Among 11 crystals that contain boron, we searched for one with a maximum zone-centre phonon frequency without LO shift of 456 cm⁻¹ to within 30 cm⁻¹. Each candidate was calculated in turn with MACE-MPA-0 as implemented in MACE. Earlier calculations provide the mean nearest-neighbour distance for every candidate. These values are given in the following table.

```
candidate,mean nearest-neighbour distance (Å)
ScCoBC (P4mm),1.83
TaVB4 (Pmma),1.94
FeCoB (Cm),2.11
InBAsP (Pm),2.21
Al2InBAs4 (Cm),2.33
Ga3InB4O12 (R32),1.52
AlGa4BN6 (Cm),1.81
MnCoNi2B2 (Fmm2),2.13
YIn2BN4 (I4/mmm),1.88
Ta2Pt3Ir3B2 (P4mm),2.21
CrB2 (P6/mmm),1.90
```

For crystals that contain boron, earlier results indicate that the maximum zone-centre phonon frequency without LO shift is mostly lower where the mean nearest-neighbour distance is larger. The choice of candidates follows this trend.

The first calculation, for Al2InBAs4, gave 414 cm⁻¹.

The last result fell short of the target. We therefore moved to a smaller mean nearest-neighbour distance and calculated InBAsP (2.21 Å), obtaining 438 cm⁻¹.

It is therefore the crystal that was looked for. The search required two runs.